The task: find the pressure at which HfWO5 (I4mm) has a lattice parameter a of 5.308 Å, give or take 0.001 Å. Calculations with PBE, run in Quantum ESPRESSO 7.5, will answer it. Keep in mind that runs can only be done at the following settings: 0, 1.5, 3, 4.5 and 6 GPa.

As a first run, we take 0 GPa. This gives 5.331 Å. So far the value is too high. Since pressure usually shortens the lattice parameters, the next setting should lie on the side this points to, so we try 1.5 GPa. It gives 5.323 Å. A straight line through the last two runs reaches the target at about 4.3 GPa. The nearest available setting is 4.5 GPa, which gives 5.311 Å. We are moving the right way but have not arrived. A run further on, at 6 GPa, gives 5.308 Å. This result is close enough to the target of 5.308 Å, and the search stops here after four runs.